We want a crystal with a density of 6.87 g/cm³, to within 0.60 g/cm³, from a list of 11 crystals of two elements. The calculations, with PBE in the unnamed code, go one candidate at a time. The mean atomic mass needs no new calculation, since it is known for every candidate. Here it is.

| candidate | structure | mean atomic mass (u) |
|---|---|---|
| Nb3C5 | P4/mmm | 42 |
| Ti4Mo | I4/m | 57 |
| SrAg3 | Cu3Au type | 103 |
| SiO2 | I4/m | 20 |
| BaTe | I-4m2 | 132 |
| ScBi | zinc blende | 127 |
| HfPt2 | rutile | 190 |
| GaOs3 | Cu3Au type | 160 |
| Ir3O | P6_3/mmc | 148 |
| InSb3 | I4/mmm | 120 |
| Ca4As3 | P-62m | 55 |

Among crystals of two elements, a higher mean atomic mass has mostly gone together with a higher density in earlier results, and the search makes use of this. The calculation for GaOs3, the first candidate, gives 18.25 g/cm³. The last result lies above the target, which calls for a lower mean atomic mass. The candidate Ca4As3, at 55 u, yields 2.47 g/cm³. A straight line through the last two results puts the target at a mean atomic mass of about 84 u. Of the candidates left, SrAg3 comes nearest (103 u), and it gives 7.14 g/cm³. That result lies within the tolerance, which makes this crystal the one being sought. The search ends after three runs.